The aim of this search is to find the biaxial strain in the (111) plane at which the mean nearest-neighbour distance of OsGe (P2_13) reaches 2.434 Å, within 0.001 Å. Each setting is checked by a calculation with PBEsol in the unnamed code. The available settings are -0.8, 0, +0.8 and +1.6 %, and runs at any other setting are not possible.

At +0.8 %, the starting point, the result is 2.441 Å. The latest result is too high. The next setting is taken from the side indicated by the fact that stretching a crystal usually moves its atoms apart, so the search proceeds to 0 %, where the value is 2.438 Å. Drawing a straight line through the two most recent results puts the target near -1.07 %, so the next run uses the closest available setting, -0.8 %, and obtains 2.435 Å. The value is close enough to the target, and the workflow ends the search at this point.